## WMo5 (C2/m): matching a target density of states near the Fermi level by adjusting the thickness of a film with (100) faces

Using CP2K with rev-vdW-DF2, we search for the thickness of a film with (100) faces at which WMo5 (C2/m) has a density of states near the Fermi level of 1.012 states/eV per atom, to within 0.030 states/eV per atom. The geometries used here come from an earlier relaxation with r2SCAN. Runs can be done at 3.8, 7.7, 11.5 and 15.4 Å, but not at any setting in between or beyond.

At 11.5 Å, the first result is 0.764 states/eV per atom.

That is too low, and one run does not show which way to go, so a second run is made at 7.7 Å. It gives 0.996 states/eV per atom. That falls close enough to 1.012 states/eV per atom, and the search is done.